# Searching crystals of space group R32 for a target elastic constant C33

Among 12 crystals of space group R32, we seek one whose elastic constant C33 is 784 GPa, to within 10 GPa. Runs in SevenNet with SevenNet-l3i5 give the elastic constant C33 candidate by candidate.

From earlier calculations, the candidates have the following volumes per atom:

```
candidate	volume per atom (Å³)
RbZn2BO3F2	17.91
Sc4Se3O3	17.52
ScGaO3	11.02
KBe2BCl2O3	16.88
La3AlO6	15.65
CoSnO3	11.82
CdSnO3	13.53
Ta2WN3	10.49
MgSnO3	11.71
ScAlO3	10.34
ScInO3	12.63
Al2PbB2O7	14.51
```

Earlier results on crystals of space group R32 guide the selection. Where the volume per atom is larger, the elastic constant C33 is mostly lower. The first calculation treats RbZn2BO3F2 and yields 18 GPa. That is too low, so the next candidate has a smaller volume per atom: Ta2WN3, at 10.49 Å³. It gives 790 GPa. This crystal is the one the search looks for, and the search ends after two runs.